The question is which of the 15 crystals that contain aluminium reaches an effective hole mass of 0.61 mₑ within 0.02 mₑ. Each candidate gets its own calculation with PBEsol+D3(BJ) in VASP 6.6.1. The table below gives the band gap of each candidate, taken from earlier calculations.

```
candidate          structure  band gap (eV)
Al2O3                   R-3c            6.2
Al2TeSe                  R3m            0.7
Al4AsP3                P-43m            1.1
GaAlSb2               Pmn2_1            0.5
Al2In4As5P              P3m1            0.5
AlGa2P3               P6_3mc            1.3
LiAlSe2                  R3m            0.9
AlGa2N3               P6_3mc            2.6
Al4As3P                 Amm2            1.1
AlGa2As3              P6_3mc            0.9
AlP              zinc blende            1.4
GaAlSb2                P-4m2            0.5
Al4As3P                P-43m            1.2
AlSbO3      cubic perovskite            1.1
Al4SbAs3               P-43m            0.6
```

Among crystals that contain aluminium, those with a larger band gap mostly have a larger effective hole mass. Earlier results show this. The search uses it.

1. Al2TeSe goes first and gives 0.27 mₑ.
2. Since this falls short of the target, the search moves to a larger band gap. AlP has 1.4 eV and gives 0.35 mₑ.
3. The result is below the target, so a crystal with a larger band gap comes next. This is AlGa2N3, with 2.6 eV. Its result is 0.60 mₑ.

This is the crystal that was sought. The search ends.